For PbBi2Te4 (I-4m2), which pressure gives a mean nearest-neighbour distance of 3.093 Å, within 0.006 Å? We answer this with calculations in VASP, using PBE. Only the settings 0, 1.5, 3 and 6 GPa are available for calculation.

Starting at 0 GPa, we obtain 3.153 Å.

So far the result is too high. Given that pressure usually brings the atoms closer together, the setting on the side indicated is 3 GPa, and it yields 3.093 Å. This is within the tolerance of the target, and the search is complete.